Using Vashishta in LAMMPS, we seek the biaxial strain in the (0001) plane for which the strain normal to the plane of SiO2 (P3_221) comes to 0.71 %, allowing a tolerance of 0.10 %. Because the runs could be performed only at -2.4, -1.2, +1.2 and +2.4 %, the search for the wanted value is restricted to these settings.

The first run, at +2.4 %, gives −1.37 %. The value so far was too low. Because a crystal that is stretched in a plane usually gets thinner across it, the next run used −1.2 %, which gave 0.72 %. The result falls within the tolerance, which ends the search after two runs.